### Adjusting the strain normal to the plane of Ge3Sn5O8 (P4mm) by biaxial strain in the (001) plane

This section follows a search for the biaxial strain in the (001) plane at which the strain normal to the plane of Ge3Sn5O8 (P4mm) equals -1.577 % within 0.200 %, using rev-vdW-DF2 in VASP 6.6.1. We cannot choose the setting freely, because runs are possible only at -2.4, -1.2, +1.2 and +2.4 %.

The first run, at +1.2 %, gives -0.830 %. Our current result is too high. We know from physics that a crystal that is stretched in a plane usually gets thinner across it. This points to +2.4 % as the next setting, and the calculation gives -1.667 %. With this value inside the tolerance, the search is complete after two runs. By interpolation between the runs, exactly -1.577 % corresponds to about +2.27 %.